**A target maximum atomic spin moment among crystals that contain manganese**

Among 11 crystals that contain manganese, we search for one with a maximum atomic spin moment of 3.9 μB within 0.1 μB, calculating each candidate separately with RPBE in SIESTA. The crystal structures had been relaxed with PBE before these calculations.

The density of states near the Fermi level of each candidate is known from earlier calculations and is listed in the table below.

```
candidate      structure  DOS within 0.2 eV of the Fermi level (states/eV per atom)
CaMnSi            P4/nmm                                                       0.69
MnZnPd2             Pmmm                                                       0.30
YMnAs2            P4/nmm                                                       0.46
ZrMn2        cubic Laves                                                       1.05
LaMnSi2             Cmcm                                                       0.39
La2Mn2N3Cl3        P-6m2                                                       0.18
MnFePt2            I-4m2                                                       0.63
Sc2Mn2N3Cl3        P-6m2                                                       0.17
MnCo2Ni             Pmm2                                                       1.39
MnCrO3               R-3                                                       0.56
MnFeCo2Ni4          Pmm2                                                       0.85
```

Earlier results for crystals that contain manganese show that those with a higher density of states near the Fermi level mostly have a smaller maximum atomic spin moment. This was used to guide the choice of the next candidate.

We start with CaMnSi, which gives a maximum atomic spin moment of 2.2 μB.

Because this is too low, we move to a lower density of states near the Fermi level and calculate Sc2Mn2N3Cl3, whose density of states near the Fermi level is 0.17 states/eV per atom. This gives 4.0 μB.

This crystal is therefore the one the search was looking for.